Which of 16 crystals of space group Amm2 that contain oxygen has a band gap of 1.08 eV, within 0.10 eV? We calculate the band gap one candidate at a time with PBE in CP2K.

Previous calculations provide the following values of formation energy for the candidates:

```
candidate  formation energy (eV/atom)
BaHf2SnO6                     −2.9763
SrZrO3                        −3.2482
KScZr2O6                      −3.0400
Ba2HfTiO6                     −3.2692
HfWO5                         −2.6814
HfSnPb2O6                     −1.9422
KScHf2O6                      −3.1704
Ba2NbSbO6                     −2.3733
Rb3KNi2O4                     −1.1583
Ca2TiSnO6                     −2.5222
SrTaNb2O6                     −2.2748
SrCaTi2O6                     −3.1321
KScTi2O6                      −2.8850
Rb3KHg2O4                     −1.0332
NaZr2BiO6                     −2.5188
TiSnO3                        −2.2409
```

Guided by earlier results for crystals of space group Amm2 that contain oxygen, in which the band gap is mostly smaller where the formation energy is higher, the search proceeds accordingly. We start with KScTi2O6, which gives 2.49 eV. Too high: the next candidate needs a higher formation energy. HfSnPb2O6, at −1.9422 eV/atom, yields 2.25 eV. The result exceeds the target. We turn to Rb3KNi2O4, whose formation energy is higher at −1.1583 eV/atom, and obtain 1.12 eV. This crystal meets the target of 1.08 eV within the tolerance, so the search stops here.